Reaching a chosen volume per atom in Al10Cu4Ru (R-3m) by adjusting biaxial strain in the (0001) plane

Our aim is to tune the biaxial strain in the (0001) plane until the volume per atom of Al10Cu4Ru (R-3m) equals 16.20 Å³ within 0.02 Å³, with every step computed using PBEsol in VASP 6.6.1. In answering it, we can draw only on calculations at 0, +0.8, +1.6 and +2.4 %, the settings at which runs are possible.

We begin at +0.8 %, where the calculation yields 16.05 Å³. The result up to this point is too low. It is known that stretching a crystal usually gives it more volume, so the setting has to be shifted accordingly, and with +1.6 % the calculation gives 16.21 Å³. This meets the target of 16.20 Å³ within the tolerance, and so the search is finished. If we interpolate between the calculated points, the value of exactly 16.20 Å³ corresponds to roughly +1.550 %.